### Selecting one of the films that contain zirconium by its density of states near the Fermi level

To find a density of states near the Fermi level of 0.457 states/eV per atom, within 0.050 states/eV per atom, among 15 films that contain zirconium, I ran PBE calculations in Quantum ESPRESSO for one candidate after another. Listed here is the mean nearest-neighbour distance of each candidate, as obtained in earlier calculations.

\begin{tabular}{lrrr}
\hline
candidate & crystal structure & film & mean nearest-neighbour distance (Å) \\
\hline
Zr3VO8(001) & Immm & 10.2 Å & 1.98 \\
ZrVSi(100) & P4/nmm & 5.5 Å & 2.58 \\
Zr3CN2(001) & Immm & 9.9 Å & 2.24 \\
Zr4CoAu(100) & I422 & 10.0 Å & 2.65 \\
Zr3Ti2VC6(010) & C2/m & 4.8 Å & 2.15 \\
ScZr3Si4(100) & Imm2 & 7.6 Å & 2.57 \\
Zr2HfN3(10-10) & P-3m1 & 5.6 Å & 2.08 \\
ZrTi3N4(010) & C2/m & 4.6 Å & 2.05 \\
ZrHfNbN3(100) & P2\_1/m & 16.7 Å & 2.18 \\
SrZrAl2Ge2(010) & Imm2 & 4.2 Å & 2.67 \\
Zr3Ti2C5(010) & C2/m & 9.2 Å & 2.21 \\
ZrTiCu2(110) & P4/mmm & 4.4 Å & 2.55 \\
ZrHfN2(11-20) & P-6m2 & 7.9 Å & 2.17 \\
ZrHfNi2(010) & – & 10 Å, Hf at the surface & 2.64 \\
Zr3Ru2WSi3(010) & Amm2 & 11.9 Å & 2.58 \\
\hline
\end{tabular}

As a guide, earlier results for films that contain zirconium suggest that a larger mean nearest-neighbour distance usually goes with a higher density of states near the Fermi level, and candidates are chosen on that basis.

The first candidate is Zr3VO8(001), with a calculated density of states near the Fermi level of 0.227 states/eV per atom. The value is too low. Moving to a larger mean nearest-neighbour distance, the next candidate was ZrHfN2(11-20), with 2.17 Å, and it gave 0.537 states/eV per atom. Draw a straight line through the last two points. It reaches the target at a mean nearest-neighbour distance of roughly 2.12 Å. Zr3Ti2VC6(010), at 2.15 Å, is the closest match left. It gives 0.563 states/eV per atom. This result for Zr3Ti2VC6(010) runs against the expected trend, so the mean nearest-neighbour distance cannot be relied on entirely. Since the result is above the target, I chose a crystal with a smaller mean nearest-neighbour distance, namely Zr2HfN3(10-10) (2.08 Å), which gave 0.487 states/eV per atom. The result agrees with 0.457 states/eV per atom, which identifies this crystal as the one sought.